Using SIESTA with optB88-vdW, runs for SrTiO3 (cubic perovskite) at different values of strain along [111] under uniaxial stress are made until the volume per atom comes within 0.007 Å³ of 12.161 Å³. We can run at 0, +0.75, +1.5 and +2.25 %, with nothing in between.

First run at 0 %: 12.117 Å³. Result too low at this point. It is known that stretching a crystal usually gives it more volume. Following that, +1.5 % was tried and gave 12.209 Å³. The target should fall at about +0.72 %, going by a straight line through the last two runs. +0.75 % is the nearest available choice and gives 12.164 Å³. Close enough to 12.161 Å³. Done after three runs.